For ZrHf3O8 (Amm2), the biaxial strain in the (010) plane is adjusted until the calculated density lies within 0.020 g/cm³ of 9.618 g/cm³. All runs use PBEsol in VASP. The set of permitted settings is restricted to -1.5, -0.75, 0, +0.75 and +1.5 %.

Starting at -0.75 %, the result is 9.698 g/cm³.

The current result is too high, and stretching a crystal usually lowers its density. The search therefore moves to 0 %. Result: 9.611 g/cm³. The result, 9.611 g/cm³ at 0 %, lies within the tolerance. The search ends after two runs.